## Screening crystals that contain zinc by volume per atom

Among 10 crystals that contain zinc, I looked for one with a volume per atom of 12.2 Å³, within 0.5 Å³, calculating the volume per atom with WC in SIESTA 5.4.2 for one candidate at a time.

The known values of mean atomic mass for the candidates are these:

```
candidate          structure  mean atomic mass (u)
MgZnO2                 P-6m2                 30.42
ZnSiO3                   R-3                 28.29
ZnCdO2                  P3m1                 52.45
KZnF3       cubic perovskite                 32.29
Zn3Hg2SeS4               R3m                 80.45
ZnNiB                 Pmn2_1                 44.96
Mg2ZnCdO4                R3m                 36.30
HfZnAu2S4              I-42m                 95.76
LaZn2InAs             P4/nmm                 91.88
ZnNi                    R-3m                 62.04
```

The search was guided by a trend seen in earlier results for crystals that contain zinc, namely that a higher mean atomic mass mostly comes with a larger volume per atom.

For ZnSiO3, the first candidate, the result was 9.0 Å³. The result being too low, the next candidate was ZnNiB, which has a higher mean atomic mass (44.96 u). It gave 10.5 Å³. From a linear estimate through the last two results, a mean atomic mass of about 63.85 u would be needed. The nearest candidate left was ZnNi, at 62.04 u, giving 11.6 Å³. To bring the value up, the next crystal needed a higher mean atomic mass. I took Zn3Hg2SeS4, with 80.45 u, and the result was 22.7 Å³. I regret that the search ended without finding a crystal that meets the requirement. By the rule that guided it and by the results obtained, the mean atomic mass of the wanted crystal should fall between 62.04 u and 80.45 u. No untried candidate lies in that interval. Of all the crystals computed, ZnNi came closest, with 11.6 Å³.